### Adjusting the strain along [100] under uniaxial stress until FeRuSb2O6 (Cm) has the required volume per atom

Goal: find the strain along [100] under uniaxial stress at which FeRuSb2O6 (Cm) has a volume per atom of 12.79 Å³ (±0.01 Å³). All runs used PBEsol in VASP 6.6.1. Runs are only available at -4.5, -3, -1.5 and 0 %.

Starting at 0 %: 12.91 Å³. The value is too high, and since stretching a crystal usually gives it more volume, the next run uses -3 %. It gives 12.79 Å³. That meets the target of 12.79 Å³ within the tolerance, so no further runs are needed.